# Screening films that contain magnesium by surface energy

Which of these 13 films that contain magnesium has a surface energy of 1.3 J/m², give or take 0.1 J/m²? We work through them one by one with PBEsol runs in the unnamed code.

From earlier calculations we already know the mean nearest-neighbour distance for every candidate. Here they are:

| candidate | crystal structure | film | mean nearest-neighbour distance (Å) |
|---|---|---|---|
| MgZn4S5(100) | Imm2 | 5.7 Å | 2.2803 |
| Mg2InCuS4(100) | I-42m | 5.6 Å | 2.3779 |
| Mg2Zn2HgSe5(100) | I-4m2 | 8.3 Å | 2.4612 |
| MgZnCdO3(010) | Cm | 8.3 Å | 1.9546 |
| Mg2ZnCdSe4(100) | I-42m | 5.9 Å | 2.4262 |
| MgBi2O6(100) | P4_2/mnm | 4.9 Å | 2.0347 |
| MgZnTe2(110) | I-42d | 15.5 Å | 2.6453 |
| MgZn2Te3(100) | Imm2 | 4.4 Å | 2.5873 |
| CaMg2(10-10) | P6_3/mmc | 5.4 Å | 3.1696 |
| MgZnHgTe3(100) | Imm2 | 11.2 Å | 2.6888 |
| MgGa2SiN4(100) | I-42m | 4.5 Å | 1.8118 |
| MgZn2N2(11-20) | P-3m1 | 6.6 Å | 1.8863 |
| MgZn2Hg2Te5(100) | I-4m2 | 6.7 Å | 2.6751 |

Earlier work on films that contain magnesium suggests a rule of thumb: where the mean nearest-neighbour distance is larger, the surface energy is mostly lower. We follow it here. We started with MgGa2SiN4(100). Its surface energy comes out at 3.2 J/m². The last result is above the target, so the search moves to a larger mean nearest-neighbour distance. MgZnHgTe3(100), with 2.6888 Å, gives 0.3 J/m². Linear estimate: a mean nearest-neighbour distance of about 2.3864 Å. The nearest remaining candidate is Mg2InCuS4(100) at 2.3779 Å, which gives 1.0 J/m². Drawing a straight line through the two latest points suggests a mean nearest-neighbour distance near 2.2447 Å. So next is MgZn4S5(100) (2.2803 Å): 0.6 J/m². The result for MgZn4S5(100) goes against the guide, so there is more at play than mean nearest-neighbour distance. We keep going. Since the value falls short of the target, MgZnCdO3(010) is chosen next for its smaller mean nearest-neighbour distance of 1.9546 Å. Result: 1.0 J/m². Too low, so we chose MgZn2N2(11-20), with a smaller mean nearest-neighbour distance of 1.8863 Å. It gives 1.3 J/m². That matches 1.3 J/m² within the tolerance, so this is our crystal.